Determination of the share of Ag replaced by Cu that sets the volume per atom of CoAg (WC type)

This search looks for the share of Ag replaced by Cu that gives CoAg (WC type) a volume per atom of 13.024 Å³, allowing 0.100 Å³. All runs are done in VASP with LDA. Only the settings 0, 25, 50, 75 and 100 % are accessible to the calculations.

The first run, at 50 %, gives 11.899 Å³. This is below the target. One run does not show which direction raises the value, so a second run is made at 25 %. It gives 12.603 Å³. A straight line through the last two runs reaches the target at about 10 %. The nearest available setting is 0 %, which gives 13.268 Å³. Neither 0 % nor 25 % reaches the tolerance, although the target of 13.024 Å³ lies between their results and the two settings are neighbours. The search therefore ends without a match. Closest: 0 %, with 13.268 Å³. By linear interpolation, the target would be reached at about 9 %.